Targeting a specified minimum direct gap in Ta2NbSbO10 (Pm) through control of biaxial strain in the (010) plane

At what biaxial strain in the (010) plane does Ta2NbSbO10 (Pm) attain a minimum direct gap of 1.98 eV, to within 0.01 eV? Calculations with rev-vdW-DF2 in CP2K 2026.2 are used to answer this. The geometries were taken from an earlier relaxation with PBEsol. Within this study, a crystal can be evaluated at 0, +1.5, +3 and +4.5 % only.

Starting at 0 %, one obtains 2.15 eV. The first run used the extreme setting, and the value it gave is too high. Only settings on one side of the range remain, so +3 % is tried next. It gives 2.06 eV. A linear estimate from the last two runs places the target near +5.7 %. The closest setting available is +4.5 %, which yields 1.98 eV. This agrees with the target of 1.98 eV within the tolerance, and the search ends after three runs.